Using the unnamed code and PBEsol, we sought the pressure at which the mean nearest-neighbour distance of ZrRu (CsCl type) comes to 2.781 Å, with a tolerance of 0.002 Å. We can run at 0, 2, 4, 6 and 8 GPa and at no other setting.

The run at 0 GPa comes first and gives 2.799 Å.

2 GPa is run next, because the value is too high and pressure usually brings the atoms closer together. It gives 2.790 Å.

A linear estimate from the last two runs puts the target at about 4.0 GPa, so we run the closest setting, 4 GPa, and get 2.781 Å.

This lies close enough to the target of 2.781 Å, and the search is complete after three runs.

The full sequence of runs is given below.

| pressure (GPa) | mean nearest-neighbour distance (Å) |
|---|---|
| 0 | 2.799 |
| 2 | 2.790 |
| 4 | 2.781 |